**Selecting a crystal from crystals that contain antimony by its shear modulus**

In this section I try to find which of 9 crystals that contain antimony has a shear modulus of 8.06 GPa to within 1.00 GPa, calculating the shear modulus of one candidate after another with r2SCAN in the unnamed code. The table below gives the volume per atom for each candidate, taken from earlier calculations.

```
candidate            volume per atom (Å³)
La4Pt4BiSb3 (P-43m)                  26.9
Cs2InSbBr6 (Fm-3m)                   39.7
AlIn3Sb3P (R3m)                      31.1
Al6Sb3AsP2 (P31m)                    25.2
BaNa2CdSb2 (Pmc2_1)                  31.4
AlGa2Sb3 (I-4m2)                     29.1
GaIn2Sb2As (Imm2)                    30.7
InSb (zinc blende)                   35.2
Ba2ScSbO6 (Fm-3m)                    13.9
```

For crystals that contain antimony, earlier results indicate that a larger volume per atom usually goes together with a lower shear modulus. This helped in deciding which candidate to try. Starting with La4Pt4BiSb3, the shear modulus comes out as 29.73 GPa. Because the last result is too high, AlIn3Sb3P was taken next, as its volume per atom of 31.1 Å³ is larger, and the calculation gives 26.90 GPa. As this is too high, a crystal with a larger volume per atom was needed, so InSb (volume per atom of 35.2 Å³) came next and gave 22.15 GPa. Since the result is too high, I chose a crystal with a larger volume per atom next, namely Cs2InSbBr6 (39.7 Å³), and it gives 8.00 GPa. As this falls within the allowed deviation from 8.06 GPa, this crystal is the one that was sought, and the search stopped here.